### Which biaxial strain in the (001) plane gives LaHg (CsCl type) the mean nearest-neighbour distance we want?

The task is to find the biaxial strain in the (001) plane at which LaHg (CsCl type) has a mean nearest-neighbour distance of 3.3705 Å, within 0.0010 Å. I use r2SCAN in the unnamed code for the calculations. I can only run the calculations at -1.5, 0, +1.5 and +3 %, so the answer must be picked from these settings.

I start at 0 % and get 3.3787 Å. With the value too high, I look at what we know: stretching a crystal usually moves its atoms apart. This points me to -1.5 %, and that run gives 3.3699 Å.

This is within the tolerance of the target, so I stop here after two runs. If I interpolate between the runs, I expect exactly 3.3705 Å at about -1.40 %.